The task is to find out at which share of Ir replaced by Rh the lattice parameter a of AlIr (CsCl type) equals 4.2657 Å, within 0.0010 Å, using calculations with PBE in VASP. Only the settings 0, 33.3, 66.7 and 100 % can be used for the runs, so we have to pick from this list.

Our first run is at 66.7 %. It gives 4.2515 Å. This value is below the target. With only one run, we cannot yet tell which direction helps, so we try 100 % next and get 4.2432 Å. If we draw a straight line through the last two results, it hits the target at about 10 %. We run the nearest available setting, 0 %, and get 4.2661 Å. Good, that lies within the tolerance of the target value. The search ends here.

Below you will find all of the runs above, listed in the order in which they were done.

```
share replaced (%)   a (Å)
66.7                4.2515
100                 4.2432
0                   4.2661
```